The task is to find, among 12 crystals of space group R3m, a crystal with a shear modulus of 13.6 GPa, give or take 0.8 GPa. We compute the candidates one by one with PET-MAD-S 1.6+D3(BJ) in UPET 0.3.1. For each candidate, the volume per atom is known from earlier calculations:

```
candidate    volume per atom (Å³)
ScBi2SbTe6                  33.00
CdHg4Te5                    34.79
Mg7Se3S4                    23.83
Cd4HgTe3Se2                 32.14
BeCdSeS                     20.70
ZnCdAsI                     30.09
ScBiTe2Se                   29.57
Al2SbAs                     25.76
AlIn4Sb2P3                  27.69
Bi2TeSeS                    29.44
Al2PN                       14.71
ScSbTeSe2                   27.24
```

Earlier results show a trend for crystals of space group R3m. A larger volume per atom usually comes with a lower shear modulus. We choose candidates with this in mind. We calculate Mg7Se3S4 first and get 18.7 GPa. Too high. Next is ScSbTeSe2, whose volume per atom is larger, at 27.24 Å³. The result is 25.9 GPa. The result for ScSbTeSe2 moved away from the target, against the rule of thumb. So the volume per atom is not all that counts. We continue. Since the result is too high, the next candidate has a larger volume per atom: Cd4HgTe3Se2, at 32.14 Å³, giving 13.2 GPa. That is the crystal we were after. The search ends.